# Search among crystals that contain lithium for a specified band gap

This section searches 11 crystals that contain lithium for one with a band gap of 1.783 eV within 0.200 eV. Each candidate's band gap is calculated in turn with revPBE, using Quantum ESPRESSO 7.5. The crystal structures were relaxed beforehand with PBEsol, a different method from the one used for the values here. The table below lists the known mean atomic mass of each candidate.

| candidate | structure | mean atomic mass (u) |
|---|---|---|
| Li4YTaO6 | C2 | 32.80 |
| Li2ZrN2 | P-3m1 | 26.62 |
| NaLiAl2Si4O12 | C2 | 19.41 |
| LiNbS3 | R3c | 39.21 |
| CaLiSnHO4 | P2_1 | 28.84 |
| NaLiTaNbO6 | C2 | 39.98 |
| SrLi2TaNbSe7 | Cmmm | 77.35 |
| Li2InSb | P4/mmm | 62.62 |
| LiTaNCl | P-6m2 | 59.34 |
| NaLiAl2O4 | C2/m | 18.49 |
| LiNbNCl | P-6m2 | 37.33 |

Among crystals that contain lithium, a higher mean atomic mass has mostly gone with a smaller band gap in earlier results. This trend is used to choose which candidate to try. LiNbNCl is taken first, and its band gap is 0.000 eV. This is too low, so a crystal with a lower mean atomic mass comes next: Li2ZrN2, whose mean atomic mass is 26.62 u. It gives 1.788 eV. With this the search is complete after two runs: this is the crystal required.